### Search over biaxial strain in the (001) plane for a target band gap in MgZn3Te4 (Amm2)

This record follows a search for the biaxial strain in the (001) plane that brings the band gap of MgZn3Te4 (Amm2) to 1.68 eV, within 0.01 eV. All runs used r2SCAN in VASP. Calculations are available only at the following settings: -0.75, 0, +0.75 and +1.5 %.

Starting at 0 %, we obtain 1.79 eV. The result is above the target. A single run does not tell us the direction, so a second one follows at +0.75 %, giving 1.74 eV. A straight line through the last two runs reaches the target at about +1.65 %. The nearest setting available is +1.5 %, which gives 1.68 eV. This is within the tolerance, so the search stops here.